Among 14 crystals of space group I4/mmm that contain copper, one with a mean nearest-neighbour distance of 2.5108 Å is sought. The tolerance is 0.0100 Å. Candidates are calculated one after the other with MACE-MPA-0 in MACE. The mean atomic mass needs no calculation here. The known values are listed below.

```
candidate   mean atomic mass (u)
Al2Ni5Cu                    51.4
ScCu2                       57.3
LaCu2PS2                    60.2
Ni2CuO3                     38.2
TlCu2Te2                   117.3
TlCu2S2                     79.1
Cu3Pd5                      90.3
NiCuIr2                    126.7
Sr2CuCl2O2                  48.8
Cu                          63.5
Cu2Ag3Pt2                  120.1
NiCu3                       62.3
TlCu2Se2                    97.9
Ta3Cu4                     113.9
```

Among crystals of space group I4/mmm that contain copper, a higher mean atomic mass mostly goes with a larger mean nearest-neighbour distance. Earlier results show this. The choice of candidate follows from it.

The opening candidate is TlCu2Se2, with a result of 2.6672 Å. That is too high. The next candidate has a lower mean atomic mass. It is Cu, with a mean atomic mass of 63.5 u. It gives 2.5092 Å. This is the crystal sought. The search is complete.